Searching crystals of space group P3m1 for a given volume per atom

The question is which of 12 crystals of space group P3m1 has a volume per atom of 12.249 Å³, within 0.900 Å³. I calculated the volume per atom with PBEsol in SIESTA, one candidate at a time. These are the candidates, along with their mean atomic mass, which is already known:

```
candidate   mean atomic mass (u)
SrGeCO                     47.06
Cd6TeSe4S                  95.83
MgCdSnS3                   58.60
Sc2GaInN4                  41.31
MgSiBi2                   117.59
In3As2N                    84.72
K2NaNb3Se9                 72.71
AlNiCu                     49.74
Ba3Te2Se                  124.36
NiCuSe2                    70.05
Ga4InBN6                   40.71
AlWCN                      59.21
```

What helps here is that, in earlier results for crystals of space group P3m1, a higher mean atomic mass has mostly come with a larger volume per atom. So the mean atomic mass can guide which one to check.

1. The first candidate is In3As2N, and its volume per atom comes out at 24.173 Å³.
2. That's above the target. Next is AlNiCu, whose mean atomic mass is lower at 49.74 u, and it gives 12.066 Å³.

This one meets the target of 12.249 Å³, so the search ends here after two runs.